For Fe5Si3 (P6_3/mcm), the aim is a maximum atomic spin moment of 1.81 μB, within 0.01 μB. The biaxial strain in the (0001) plane is varied, and each setting is calculated with PBE in VASP 6.6.1. No settings other than -2, -1, 0, +1 and +2 % can be run.

The search begins at +1 %, which yields 1.85 μB. Since the value is too high and one run gives no trend, a further run follows at +2 %. It gives 1.90 μB.

The last two runs define a straight line that meets the target at roughly +0.2 %. The setting 0 % lies closest to this. It gives 1.81 μB. This meets the target of 1.81 μB within the tolerance. Three runs were needed in total.